Searching nitrogen interstitials for a target defect formation energy

We look for a crystal among 14 nitrogen interstitials with a defect formation energy of 2.5 eV. A result within 0.2 eV counts. Each candidate is calculated on its own with PET-MAD-S 1.6 in UPET 0.3.1. Below is the maximum shift of a host atom of each candidate. These numbers are from earlier calculations.

```
candidate	crystal structure	defect	max. shift of a host atom (Å)
GaInAsN	R3m	N interstitial, −1% biaxial strain in the (0001) plane, cell of 29 atoms	1.57
Nb2InC	P6_3/mmc	N interstitial, cell of 33 atoms	0.22
In4Te3	R-3m	N interstitial, cell of 29 atoms	0.88
Hf2AlN	P6_3/mmc	N interstitial, cell of 33 atoms	0.14
Nb	bcc	N interstitial, cell of 33 atoms	0.41
Ti2Ag	I4/mmm	N interstitial, +2% biaxial strain in the (001) plane, cell of 28 atoms	0.28
NbVC2	R-3m	N interstitial, cell of 29 atoms	1.52
WN	wurtzite	N interstitial, cell of 37 atoms	1.42
Zr	hcp	N interstitial, cell of 37 atoms	0.03
Be	hcp	N interstitial, cell of 37 atoms	0.27
Al4In	I4/mmm	N interstitial, cell of 26 atoms	0.21
Rh3W	P6_3/mmc	N interstitial, +1% biaxial strain in the (0001) plane, cell of 25 atoms	0.15
CoSi2	fluorite	N interstitial, cell of 49 atoms	1.41
W2MoN3	P-6m2	N interstitial, cell of 25 atoms	0.51
```

For nitrogen interstitials, earlier results show that the maximum shift of a host atom and the defect formation energy mostly rise together. So a larger maximum shift of a host atom points to a higher defect formation energy. I chose candidates with this in mind.

1. First we calculate the N interstitial in Nb. It gives -2.8 eV.
2. This is too low. So we pick a crystal with a larger maximum shift of a host atom: the N interstitial in GaInAsN, with 1.57 Å. It gives 2.7 eV.

That matches the target of 2.5 eV within the tolerance. The search ends with this crystal.